Which of the crystals of space group Pmn2_1 has the wanted transverse speed of sound

We now ask which of 12 crystals of space group Pmn2_1 has a transverse speed of sound of 4.254 km/s, within 0.090 km/s. The transverse speed of sound is calculated with PET-OMat-S in UPET, one candidate at a time.

For every candidate the mean atomic mass is known in advance, as listed below.

| candidate | mean atomic mass (u) |
|---|---|
| TiIrSi2 | 74.1 |
| GaNi2Sb | 77.2 |
| NiPtSiGe | 88.6 |
| Ga2AsP | 61.3 |
| In2AsP | 83.9 |
| NiRuSi2 | 54.0 |
| ZrGeO4 | 38.0 |
| SiCN2 | 17.0 |
| ZrCoSi2 | 51.6 |
| HfTiN | 80.1 |
| Cr2AsP | 52.5 |
| Al2AsP | 40.0 |

To choose among the candidates, we use a trend seen in earlier results for crystals of space group Pmn2_1: those with a higher mean atomic mass mostly show a lower transverse speed of sound. We begin with SiCN2, which gives 7.235 km/s. The result is above the target. We therefore choose a candidate with a higher mean atomic mass, namely NiRuSi2 at 54.0 u, and obtain 3.734 km/s. From a linear estimate based on the last two runs, the target should lie at a mean atomic mass near 48.5 u. The closest candidate left is ZrCoSi2, with 51.6 u. Its result is 3.362 km/s. The result for ZrCoSi2 moved away from the target, against the rule of thumb, so the mean atomic mass is not all that counts. We continue the search. We are below the target, and a crystal with a lower mean atomic mass comes next: ZrGeO4, at 38.0 u. Its result is 4.309 km/s. This crystal is the one we were looking for, so the search ends here.